Among 12 crystals that contain germanium, we want one whose density is 7.98 g/cm³, within 0.30 g/cm³. The density comes from PET-OMat-S calculations in UPET, one crystal at a time.

Each candidate has a known mean atomic mass. You find it in the following table.

| candidate | mean atomic mass (u) |
|---|---|
| Si4Ge (R3m) | 37.0 |
| Si4GeC3 (Amm2) | 27.6 |
| NbWSi2Ge2 (Cmmm) | 79.7 |
| Si3Ge3N8 (Pm) | 29.6 |
| Si13Ge3 (Pm) | 36.4 |
| GeSn2C (P-4m2) | 80.5 |
| PtGe (P2_13) | 133.9 |
| TiPdGe (P4/nmm) | 75.6 |
| Mn2FeGe (Ama2) | 59.6 |
| Ge5Se3S2 (R-3m) | 66.4 |
| Na3LiGe8N12 (Cm) | 34.4 |
| Hf4AlGeC2 (P-6m2) | 104.7 |

Which candidate comes next? For crystals that contain germanium, earlier results help. A higher mean atomic mass there mostly means a higher density.

1. Candidate 1 is Hf4AlGeC2. We get a density of 10.63 g/cm³.
2. The result is too high, so we go to a lower mean atomic mass. The next candidate is NbWSi2Ge2 (mean atomic mass 79.7 u). We get 8.77 g/cm³.
3. The linear estimate for the mean atomic mass is about 69.1 u. No crystal left matches it exactly. Ge5Se3S2 comes closest with 66.4 u and gives 5.09 g/cm³.
4. We draw a straight line through the last two results. It points to a mean atomic mass of about 76.8 u. The closest remaining crystal is TiPdGe (75.6 u). Its result is 7.81 g/cm³.

So this crystal is the one we wanted. We stop.